**Finding a crystal with a given formation energy among crystals that contain platinum**

Which of 12 crystals that contain platinum has a formation energy of −1.22 eV/atom, within 0.04 eV/atom? I calculate the formation energy with PBEsol in VASP, one candidate at a time. From earlier calculations I already have the volume per atom for every candidate:

| candidate | structure | volume per atom (Å³) |
|---|---|---|
| Cu4AgPt | Pm | 12.9 |
| GdYPt2Sb2 | R3m | 23.4 |
| Pt3Ir5Si4 | P3m1 | 14.4 |
| NiPtSiGe | P2_1 | 13.8 |
| AlPt3 | P4/mbm | 14.5 |
| CoPd4PtSiGe2 | Pm | 14.2 |
| LaPt2 | cubic Laves | 19.3 |
| Pt2W | Cmcm | 15.0 |
| ZnCd2Pt | P4/mmm | 17.2 |
| PdPtSe4 | P2/m | 19.5 |
| Ta5Pt3Si8 | Pm | 14.9 |
| Fe6Co5Pt | Pmmm | 11.4 |

Earlier results for crystals that contain platinum show that those with a larger volume per atom mostly have a smaller value of formation energy. I use this to choose the next candidate.

First I calculate ZnCd2Pt and get −0.12 eV/atom. The result is above the target. Next is GdYPt2Sb2, with a larger volume per atom of 23.4 Å³, which gives −1.22 eV/atom. This is the crystal I was looking for, so the search ends here.